For Li2CN2 (I4/mmm), the aim is to locate the biaxial strain in the (001) plane at which the strain normal to the plane equals 0.295 % within 0.060 %. The runs below were done with LDA in VASP. Calculations for this entry are available only at -1, -0.5, +0.5 and +1 %.

The search begins at +0.5 %, where the result is -0.320 %. Given that a crystal that is stretched in a plane usually gets thinner across it, a result that is too low calls for a move toward -1 %. The run there gives 0.620 %. Taking a straight line through the previous two runs, the target falls at about -0.48 %, and the closest setting that can be used, -0.5 %, produces 0.310 %. The value is close enough to the target of 0.295 %, which ends the search after three runs.